The aim of this search is to find which of 9 crystals that contain gallium has a band gap of 0.40 eV, within 0.10 eV. The band gap is calculated for one candidate at a time with PBEsol in SIESTA 5.4.2. The structures used here were relaxed beforehand with r2SCAN. The mean atomic mass of each candidate is already known and is listed in the following table.

```
candidate	mean atomic mass (u)
Sc3Ga2InN6 (Cm)	39.43
LuGaO3 (P6_3cm)	58.54
AlGa2As2P (Cm)	57.87
LaYGa2O6 (R32)	46.33
Li2AlGaO4 (Pc)	21.82
ZnGaAu (P-62m)	110.69
Ga3Fe (P4_2/mnm)	66.25
Sc2GaInN4 (Cm)	41.31
Ga2InAsN2 (Cm)	59.53
```

Among crystals that contain gallium, earlier results indicate that a higher mean atomic mass mostly goes with a smaller band gap. The selection of candidates is guided accordingly.

1. The first candidate is Sc3Ga2InN6, whose band gap comes out as 1.22 eV.
2. The result lies above the target. Accordingly, AlGa2As2P was selected, whose mean atomic mass of 57.87 u is higher. Its calculation yielded 1.39 eV.
3. Against expectation, the value for AlGa2As2P lies further from the target, so the mean atomic mass cannot account for everything. The search is continued nonetheless. Since the value exceeds the target, the next candidate was chosen with a higher mean atomic mass. This is Ga3Fe, at 66.25 u, and the result was 0.44 eV.

This crystal is therefore the one sought, and the search is concluded after three runs.